# Identification of a crystal with a target electronic permittivity among crystals of space group Pm-3m

Among 10 crystals of space group Pm-3m, the one with an electronic permittivity of 3.374, within 0.200, was sought. The electronic permittivity was calculated for one candidate at a time at the PBEsol level with Quantum ESPRESSO.

The band gap of each candidate, as known from earlier calculations, is listed in the following table.

```
candidate  band gap (eV)
Ba3PbSe4            1.55
ScAl3N4             1.97
NaLi3Br4            4.61
Na3LiH4             3.39
NaLi3I4             4.03
Cs3KF4              5.19
NaLi3Cl4            5.79
Rb4Cl3F             4.54
CsRb3F4             5.18
Na8Se3S             2.06
```

Candidates were selected with the help of earlier results for crystals of space group Pm-3m, which show that a larger band gap mostly coincides with a lower electronic permittivity. Initially, Rb4Cl3F was calculated, and its electronic permittivity was found to be 2.311. As the value was too low, Na3LiH4 was taken next because of its smaller band gap of 3.39 eV. A value of 3.422 was obtained. Since this result lies within the tolerance, the search was concluded with this crystal.